The task: find among 13 crystals that contain aluminium one whose transverse speed of sound is 3.577 km/s, within 0.100 km/s. I worked through the candidates one at a time with PW91 in SIESTA 5.4.2.

The table below lists the volume per atom for every candidate, taken from earlier calculations.

```
candidate   structure  volume per atom (Å³)
Sc2AlN3         P-3m1                  10.5
LuZnAlPd        F-43m                  17.4
LiZnAlF6         P312                  10.5
Al4As3P            Cm                  23.1
AlIn3BiAs3       Amm2                  30.7
AlIn2SbAs2      I-4m2                  29.7
LuAlIn2        P4/mmm                  22.5
GaAlN2           P3m1                  11.3
Al3As2N         I-4m2                  18.5
GaAlSb2          P3m1                  30.3
AlIr        CsCl type                  13.8
Al2CuAg          Imm2                  15.4
Al3P2N          I-4m2                  17.1
```

To pick the next candidate, I leaned on a pattern seen in earlier results for crystals that contain aluminium: where the volume per atom is larger, the transverse speed of sound is mostly lower. I began with Al3P2N and got 4.676 km/s. Since the value is too high, I chose Al4As3P, with a volume per atom of 23.1 Å³, which is larger. The result is 3.590 km/s. So this is the crystal the search was meant to find.